**Biaxial strain in the (001) plane needed for a given density in CdSO4 (Pmn2_1)**

Which biaxial strain in the (001) plane gives CdSO4 (Pmn2_1) a density of 4.373 g/cm³, within 0.010 g/cm³? Runs with PBE in the unnamed code settle it. Runs are possible only at the following settings: -1.5, 0, +1.5 and +3 %.

Starting at 0 % gives 4.418 g/cm³. So far the result is too high. Because stretching a crystal usually lowers its density, the search moves to +1.5 %, which gives 4.346 g/cm³. Neither neighbour is within the tolerance: 0 % and +1.5 % bracket 4.373 g/cm³ but both miss. Closest: +1.5 %, at 4.346 g/cm³. A straight line between the two gives roughly +0.9 %.